The minimum direct gap of TeO3 (R-3c) is to reach 2.654 eV, within 0.020 eV, by choice of the strain along [0001] under uniaxial stress. Runs use mTASK in VASP. Structures were relaxed beforehand with r2SCAN. The available settings are limited to -1.5, 0, +1.5 and +3 %.

First run at 0 %: 2.560 eV.

Too low, with no direction known from one run. A second run at +3 % yields 2.302 eV.

The last two runs, joined by a straight line, put the target at about -1.1 %. The run at -1.5 %, nearest available, gives 2.660 eV.

This is within the tolerance. The search is complete after three runs.